Here I try to find, out of 10 cadmium-doped crystals, one whose substitution energy is 1.25 eV within 0.30 eV. Each candidate is calculated separately with r2SCAN+rVV10 in the unnamed plane-wave code. Earlier calculations provide the distance to the site's neighbours for each candidate, as follows.

<table>
<tr><th>candidate</th><th>crystal structure</th><th>defect</th><th>mean distance to neighbours (Å)</th></tr>
<tr><td>ZnO</td><td>zinc blende</td><td>Cd-doped, cell of 32 atoms</td><td>2.1634</td></tr>
<tr><td>Si2N2O</td><td>Cmc2_1</td><td>Cd-doped, cell of 40 atoms</td><td>2.1178</td></tr>
<tr><td>Fe</td><td>fcc</td><td>Cd-doped, cell of 27 atoms</td><td>2.6203</td></tr>
<tr><td>CuInS2</td><td>P-4m2</td><td>Cd-doped, cell of 32 atoms</td><td>2.5139</td></tr>
<tr><td>LaYAl2O6</td><td>R32</td><td>Cd-doped, cell of 40 atoms</td><td>2.1396</td></tr>
<tr><td>GaInSb2</td><td>P3m1</td><td>Cd-doped, cell of 36 atoms</td><td>2.7594</td></tr>
<tr><td>InSe</td><td>R3m</td><td>Cd-doped, cell of 28 atoms</td><td>2.6826</td></tr>
<tr><td>CaSc2O4</td><td>Cmcm</td><td>Cd-doped, cell of 42 atoms</td><td>2.3853</td></tr>
<tr><td>YScGaN3</td><td>P3m1</td><td>Cd-doped, cell of 24 atoms</td><td>2.3585</td></tr>
<tr><td>MgZnGeSnO6</td><td>R3</td><td>Cd-doped, cell of 40 atoms</td><td>2.1380</td></tr>
</table>

Earlier results for cadmium-doped crystals show that those with a larger distance to the site's neighbours mostly have a lower substitution energy. I used this to choose among the candidates.

Starting with Cd-doped InSe, I obtain a substitution energy of 0.86 eV. Too low, so next comes Cd-doped Fe with a smaller distance to the site's neighbours of 2.6203 Å, giving 1.10 eV. So this crystal is the one I was looking for, found after two runs.